# A crystal with the wanted ionisation energy among films that contain cadmium

We go through 12 films that contain cadmium one at a time, computing the ionisation energy with PBE+D3(BJ) in CP2K, until one lands within 0.08 eV of 5.21 eV.

The table lists the mean nearest-neighbour distance of every candidate, taken from earlier calculations.

```json
[
  {"candidate": "CdSe(10-10)", "crystal structure": "wurtzite", "film": "14.9 Å", "mean nearest-neighbour distance (Å)": 2.630},
  {"candidate": "ZnCdTeS(110)", "crystal structure": "–", "film": "9 Å, S at the surface", "mean nearest-neighbour distance (Å)": 2.471},
  {"candidate": "CdS(10-10)", "crystal structure": "wurtzite", "film": "3.6 Å", "mean nearest-neighbour distance (Å)": 2.485},
  {"candidate": "SrCd2SbP(11-20)", "crystal structure": "–", "film": "9 Å, P at the surface", "mean nearest-neighbour distance (Å)": 2.786},
  {"candidate": "CaCdAsBr(11-20)", "crystal structure": "P-6m2", "film": "4.8 Å", "mean nearest-neighbour distance (Å)": 2.736},
  {"candidate": "SrCd2Sb2(11-20)", "crystal structure": "–", "film": "9 Å, Sb at the surface", "mean nearest-neighbour distance (Å)": 2.958},
  {"candidate": "ZnCdSeS(11-20)", "crystal structure": "R3m", "film": "4.1 Å", "mean nearest-neighbour distance (Å)": 2.362},
  {"candidate": "SrCd2SbAs(11-20)", "crystal structure": "–", "film": "9 Å, As at the surface", "mean nearest-neighbour distance (Å)": 2.853},
  {"candidate": "ZnCdTeSe(110)", "crystal structure": "–", "film": "9 Å, Se at the surface", "mean nearest-neighbour distance (Å)": 2.553},
  {"candidate": "CdSiAs2(11-20)", "crystal structure": "R3m", "film": "8.2 Å", "mean nearest-neighbour distance (Å)": 2.401},
  {"candidate": "CaCd2P2(11-20)", "crystal structure": "P-3m1", "film": "8.6 Å", "mean nearest-neighbour distance (Å)": 2.673},
  {"candidate": "ZnCdTe2(110)", "crystal structure": "I-42d", "film": "11.1 Å", "mean nearest-neighbour distance (Å)": 2.675}
]
```

Within films that contain cadmium, earlier results show that a larger mean nearest-neighbour distance mostly means a lower ionisation energy. The search relies on this rule for these crystals only.

We start with CdS(10-10) and get 5.78 eV.

We need a lower value and turn to ZnCdTeSe(110), with a larger mean nearest-neighbour distance of 2.553 Å. It returns 5.43 eV.

A straight line through the last two results puts the target at a mean nearest-neighbour distance of about 2.596 Å. Of the candidates left, CdSe(10-10) comes nearest (2.630 Å) and gives 5.66 eV.

CdSe(10-10) goes the wrong way despite its mean nearest-neighbour distance. The mean nearest-neighbour distance alone does not decide the outcome, and the search goes on. Since the value is too high, we try CaCdAsBr(11-20), which has a larger mean nearest-neighbour distance (2.736 Å). Result: 4.84 eV.

From the last two results, a straight line places the target at a mean nearest-neighbour distance of about 2.688 Å. ZnCdTe2(110), with 2.675 Å, lies closest and yields 5.18 eV.

This is the crystal we want, and the search ends.